An effective hole mass of 0.32 mₑ, within 0.02 mₑ, is the target for a search among 8 crystals of space group Amm2 that contain nitrogen. The calculations use PBE in the unnamed plane-wave code, one candidate after another.

Earlier calculations give the band gap of each candidate:

| candidate | band gap (eV) |
|---|---|
| SnH5CI3N2 | 0.93 |
| Sc6AlGa3N10 | 0.44 |
| BaCa3Zn2N4 | 0.44 |
| GePN3 | 0.70 |
| SnPN3 | 1.34 |
| Ba3CaZn2N4 | 0.55 |
| SiPN3 | 1.30 |
| Sc6Al3GaN10 | 0.38 |

Earlier results for crystals of space group Amm2 that contain nitrogen show that those with a larger band gap mostly have a larger effective hole mass. This guides the choice among the candidates. The calculation for SnPN3 comes first and yields 0.90 mₑ. Too high, so the search moves to a smaller band gap. The choice is Ba3CaZn2N4, with 0.55 eV, which gives 0.76 mₑ. Since the value lies above the target, Sc6Al3GaN10 is chosen next for its smaller band gap of 0.38 eV. It yields 0.33 mₑ. This crystal meets the target of 0.32 mₑ within the tolerance and is the one that was looked for.